For Zr3Te2S (R32), I searched for the biaxial strain in the (0001) plane that gives a density of 7.092 g/cm³ within 0.010 g/cm³, using calculations with PBE in GPAW 26.7.0. I could only run the calculations at -0.8, 0, +0.8 and +1.6 %.

The first calculation was at 0 %, and the result was 7.031 g/cm³. Because stretching a crystal usually lowers its density, and my value was too low, I tried -0.8 % next and obtained 7.099 g/cm³. Since this lies within the tolerance, I took it as the final result and stopped.